## Target formation energy of Ga2AsP (Pm): scan over share of As replaced by Sb

The task was to find the share of As replaced by Sb at which the formation energy of Ga2AsP (Pm) reached -0.354 eV/atom, within 0.007 eV/atom. This was answered with calculations using PBEsol in the unnamed code. Runs could be carried out only at 0, 33.3, 66.7 and 100 %.

Starting at 66.7 %, the calculation returned -0.247 eV/atom. Because the value was too high and one run could not tell the direction, the next run was placed at 100 %. It gave -0.214 eV/atom. Because the last step went the wrong way, we ran the calculation at 0 % on the other side and obtained -0.357 eV/atom. With this result inside the tolerance, the search was complete after three runs.

For reference, the runs described above are given below in the order in which they were performed.

\begin{tabular}{lr}
\hline
share replaced (\%) & formation energy (eV/atom) \\
\hline
66.7 & -0.247 \\
100 & -0.214 \\
0 & -0.357 \\
\hline
\end{tabular}